Target: a transverse speed of sound of 1.681 km/s (tolerance 0.100 km/s) among 11 elemental crystals. I run PET-OMAD-S in UPET on one candidate after another. I collect the mean nearest-neighbour distance of each candidate from earlier calculations in the table below.

| candidate | structure | mean nearest-neighbour distance (Å) |
|---|---|---|
| Y | hcp | 3.480 |
| Tc | fcc | 2.710 |
| Be | fcc | 2.238 |
| Ag | hcp | 2.854 |
| W | Pm-3n | 2.591 |
| P | R-3m | 2.303 |
| Mo | bcc | 2.711 |
| Ru | fcc | 2.664 |
| Ge | Ia-3 | 2.451 |
| Sb | P6/mmm | 3.085 |
| Sn | Cmcm | 2.822 |

Among elemental crystals, a larger mean nearest-neighbour distance has mostly gone with a lower transverse speed of sound in earlier results, so I let the mean nearest-neighbour distance guide my choice. I begin with Ge and get 2.283 km/s. Too high, so next a crystal with a larger mean nearest-neighbour distance: W, at 2.591 Å. It gives 2.640 km/s. The result for W moved away from the target, against the rule of thumb, so mean nearest-neighbour distance is not all that counts. I carry on. Since the value is too high, I pick Sn, whose mean nearest-neighbour distance is larger at 2.822 Å. Result: 1.617 km/s. It matches 1.681 km/s within the tolerance, so this is the crystal I wanted.